In this part I wanted to find out at which biaxial strain in the (001) plane the volume per atom of GaSn11 (Cm) reaches 25.91 Å³, within 0.03 Å³. To answer this I ran calculations with PBEsol in VASP. My calculations are limited to the settings -2.4, -1.6, -0.8 and 0 %.

I started at 0 % and got 26.12 Å³. Because stretching a crystal usually gives it more volume, and my value was too high, I tried -0.8 % next and obtained 25.90 Å³. That is close enough to the target of 25.91 Å³, and the search ended after two runs. Between the runs, the value should pass exactly 25.91 Å³ at about -0.764 %, according to an interpolation.